In this part we want to find which of 14 films with (010) faces that contain molybdenum has a surface energy of 3.018 J/m², within 0.070 J/m². The surface energy is calculated for one candidate at a time with PBEsol in VASP.

Earlier calculations give us the mean nearest-neighbour distance of each candidate, listed in the following table.

| candidate | crystal structure | film | mean nearest-neighbour distance (Å) |
|---|---|---|---|
| W2Mo3(010) | Fmmm | 8.9 Å | 2.65 |
| TiNbMo2(010) | Imm2 | 8.8 Å | 2.62 |
| NbWMo(010) | Fmm2 | 9.0 Å | 2.70 |
| TiMoP2(010) | Imm2 | 8.2 Å | 2.40 |
| MoP2(010) | Cmc2_1 | 11.2 Å | 2.26 |
| WMoO5(010) | Amm2 | 3.7 Å | 1.85 |
| WMo4(010) | Fmmm | 8.9 Å | 2.65 |
| W3MoSi8(010) | Cmmm | 7.8 Å | 2.54 |
| W2Mo(010) | Fmmm | 4.5 Å | 2.57 |
| Ta2WMoSi8(010) | Cmm2 | 8.0 Å | 2.53 |
| ZrMoP2(010) | Imm2 | 3.4 Å | 2.42 |
| WMo3(010) | Cmmm | 6.7 Å | 2.65 |
| TiMo3N2(010) | Imm2 | 4.2 Å | 2.07 |
| Ta2W3Mo(010) | Cmm2 | 6.8 Å | 2.70 |

To pick candidates, we used a trend from earlier results for films with (010) faces that contain molybdenum. There, a larger mean nearest-neighbour distance mostly comes with a higher surface energy. We started with MoP2(010), which gives 1.571 J/m². The value is below the target, so we picked NbWMo(010), which has a larger mean nearest-neighbour distance (2.70 Å). Its result is 3.028 J/m². Since this is within the tolerance of the target, we can stop here.